The task is to find a crystal with a change in volume per atom of 1.54 %, within 0.10 %, among 8 cadmium-doped crystals that contain nitrogen. The change in volume per atom of each candidate is computed separately with LDA in VASP. For each candidate, the distance to the site's neighbours from earlier calculations is:

| candidate | crystal structure | defect | mean distance to neighbours (Å) |
|---|---|---|---|
| Nb3Ga3N8 | P-6 | Cd-doped, cell of 28 atoms | 2.1480 |
| GaIn2N3 | P3m1 | Cd-doped, cell of 36 atoms | 2.2512 |
| In5BN6 | P31m | Cd-doped, cell of 36 atoms | 2.2809 |
| Sc2VN3 | P-3m1 | Cd-doped, cell of 24 atoms | 2.2443 |
| YScAlN3 | P3m1 | Cd-doped, cell of 24 atoms | 2.3729 |
| Al5GaPN5 | P3m1 | Cd-doped, cell of 36 atoms | 2.1942 |
| GaIn3N4 | Pm | Cd-doped, cell of 32 atoms | 2.2264 |
| AlN | wurtzite | Cd-doped, cell of 36 atoms | 2.1460 |

Earlier results for cadmium-doped crystals that contain nitrogen show that those with a larger distance to the site's neighbours mostly have a smaller change in volume per atom. This guides the choice of the next candidate.

A first calculation, for Cd-doped YScAlN3, yields a change in volume per atom of -1.09 %.

The result is below target, so a smaller distance to the site's neighbours is called for. Cd-doped GaIn2N3 has 2.2512 Å and comes out at 1.53 %.

This crystal is the one sought, and the search ends.